Question for this entry: which of the 12 crystals of three elements reaches an effective hole mass of 0.93 mₑ (within 0.03 mₑ)? Each candidate gets its own LDA calculation in Elk. Before these runs, the structures were relaxed with PBE+D3(BJ). I collected the minimum direct gap of the candidates from earlier calculations:

```
candidate        minimum direct gap (eV)
WMoSe4 (P-6m2)                     1.336
TiPI (P3m1)                        0.685
ZrPI (P3m1)                        1.604
In2SeS (P6_3mc)                    0.355
Ge2CO2 (I-4m2)                     1.307
Ag4I3Cl (P3m1)                     0.858
WSeS (P6_3mc)                      1.701
MgSnO2 (P4mm)                      1.880
Mo4TeSe7 (Pm)                      0.937
Al2TeSe (R3m)                      1.133
HfAsI (P3m1)                       1.659
MoTeSe (P-6m2)                     0.692
```

Among crystals of three elements, a larger minimum direct gap has mostly gone with a larger effective hole mass in earlier results, so I let that guide the choice.

I started with TiPI and got 0.39 mₑ. That is too low, so next is a crystal with a larger minimum direct gap: WMoSe4, at 1.336 eV. It gives 0.88 mₑ. To bring the value up I chose ZrPI, whose minimum direct gap of 1.604 eV is larger. Its result is 0.91 mₑ. Good enough: this crystal meets the target, and it took three runs.